Calculations with PBEsol in VASP are carried out at several settings of pressure in order to determine where the density of MnCd4Se5 (R3m) reaches 5.62 g/cm³, within 0.02 g/cm³. Calculations are available only at the following settings: 0, 1, 2 and 4 GPa.

At 0 GPa, the starting point, the calculation returns 5.43 g/cm³. The present value is too low. As pressure raises the density, the appropriate next setting is 1 GPa. The calculation at this setting gives 5.53 g/cm³.

On a linear estimate from the last two runs, the target lies near 1.9 GPa. The closest setting available is 2 GPa, and the result there is 5.63 g/cm³. This result is within the tolerance, and the search ends after three runs.